Matching a required maximum zone-centre phonon frequency without LO shift within a set of crystals of space group Cmme

Among 8 crystals of space group Cmme, one with a maximum zone-centre phonon frequency without LO shift of 708.4 cm⁻¹ (within 6.0 cm⁻¹) is sought. Candidates are calculated one after the other with SevenNet-l3i5 in SevenNet 0.13.0. Values of volume per atom known from earlier calculations are listed below for each candidate:

| candidate | volume per atom (Å³) |
|---|---|
| Li3InSe2 | 30.459 |
| NaAuSe | 33.472 |
| Li3InS2 | 26.053 |
| TaCoIrSi2 | 13.854 |
| Ba2ClOF | 27.001 |
| LiCuO | 12.705 |
| TiCoIrSi2 | 14.006 |
| Cd2ClOF | 24.077 |

Earlier results for crystals of space group Cmme indicate that those with a larger volume per atom mostly have a lower maximum zone-centre phonon frequency without LO shift, and the choice was guided by this. A first calculation for Cd2ClOF yields 527.5 cm⁻¹. To bring the result up, LiCuO was tried, having a smaller volume per atom of 12.705 Å³. It gives 704.6 cm⁻¹. The result lies within tolerance, so this is the crystal being searched for.